### Finding the pressure that gives SiC (Pmma) a chosen mean nearest-neighbour distance

We want the pressure at which SiC (Pmma) has a mean nearest-neighbour distance of 1.7589 Å. A deviation of up to 0.0010 Å is acceptable. The calculations use r2SCAN in GPAW. Only the settings 0, 2, 4 and 8 GPa are open to us.

We begin at 0 GPa. The result is 1.7610 Å. So far the value is too high. We know that pressure usually brings the atoms closer together. The search therefore moves to 2 GPa. The result is 1.7561 Å. 0 GPa and 2 GPa are neighbouring settings. The target of 1.7589 Å lies between their results. Neither result is within the tolerance. The closest run is 0 GPa, at 1.7610 Å. A straight line between the two results reaches the target at about 0.9 GPa.